Out of 13 crystals of space group Imm2 that contain phosphorus, the search looks for one with a maximum zone-centre phonon frequency without LO shift of 328.7 cm⁻¹ ± 8.0 cm⁻¹. Each candidate is calculated in turn with r2SCAN in VASP.

The table below lists, for each candidate, the volume per atom obtained in earlier calculations.

```json
[
  {"candidate": "Al3As2P", "volume per atom (Å³)": 22.0},
  {"candidate": "In3AsP2", "volume per atom (Å³)": 26.6},
  {"candidate": "In3AsPN", "volume per atom (Å³)": 22.7},
  {"candidate": "Ga5SbAs2P2", "volume per atom (Å³)": 22.8},
  {"candidate": "In3SbAsP", "volume per atom (Å³)": 29.6},
  {"candidate": "Al5SbAs2P2", "volume per atom (Å³)": 23.1},
  {"candidate": "Ga3Sb2P", "volume per atom (Å³)": 25.7},
  {"candidate": "Al3AsPN", "volume per atom (Å³)": 17.1},
  {"candidate": "Ga3AsPN", "volume per atom (Å³)": 17.7},
  {"candidate": "GaIn2SbP2", "volume per atom (Å³)": 26.6},
  {"candidate": "TaNbP2", "volume per atom (Å³)": 15.8},
  {"candidate": "Al2InSbP2", "volume per atom (Å³)": 24.7},
  {"candidate": "B3As2P", "volume per atom (Å³)": 13.0}
]
```

The search draws on a tendency seen in earlier results for crystals of space group Imm2 that contain phosphorus, where those with a larger volume per atom mostly have a lower maximum zone-centre phonon frequency without LO shift. Calculated first, In3SbAsP has a maximum zone-centre phonon frequency without LO shift of 288.7 cm⁻¹. Since the result is below target, In3AsP2 is chosen for its smaller volume per atom of 26.6 Å³. It gives 326.0 cm⁻¹. The result is close enough to 328.7 cm⁻¹, so this is the crystal that was looked for. The search took two runs.